Finding a crystal with a chosen linear thermal expansion coefficient at 300 K among crystals that contain sodium

The target is a linear thermal expansion coefficient at 300 K of 39.39 ×10⁻⁶/K, within 1.00 ×10⁻⁶/K, among 12 crystals that contain sodium. Calculations with PBEsol in Quantum ESPRESSO were done for one candidate at a time.

For each of the candidates, the Debye temperature is known from previous calculations. These values are given below.

\begin{tabular}{lrr}
\hline
candidate & structure & elastic Debye temperature (K) \\
\hline
NaYS2 & R-3m & 364.6 \\
NaHg2 & P6/mmm & 135.1 \\
NaLi3S2 & Pn-3m & 439.9 \\
NaF & rock salt & 481.8 \\
Na4IBr3 & Pm-3m & 196.3 \\
KNaSe & half-Heusler & 188.8 \\
Na2Te & antifluorite & 202.4 \\
NaNO3 & R-3c & 352.2 \\
Na4Br3Cl & Pm-3m & 231.4 \\
NaNbS2 & P6\_3/mmc & 446.5 \\
NaAg2 & cubic Laves & 252.6 \\
NaCl & rock salt & 313.4 \\
\hline
\end{tabular}

For crystals that contain sodium, earlier results suggest that a higher Debye temperature usually goes with a smaller linear thermal expansion coefficient at 300 K. This trend helped to decide which candidate to try next.

First, NaCl was calculated, and the result is 37.95 ×10⁻⁶/K. The value is below the target, so the next candidate has a lower Debye temperature. This is NaAg2 (252.6 K), which gives 19.48 ×10⁻⁶/K. The rule of thumb does not work for NaAg2, whose result moved away from the target. The Debye temperature is evidently not the whole story, and the search goes on. Since the result is too low, I moved to NaHg2, whose Debye temperature is lower at 135.1 K, and this gives 40.07 ×10⁻⁶/K. The result is within the tolerance of the target, which means this is the crystal being looked for. The search took three runs.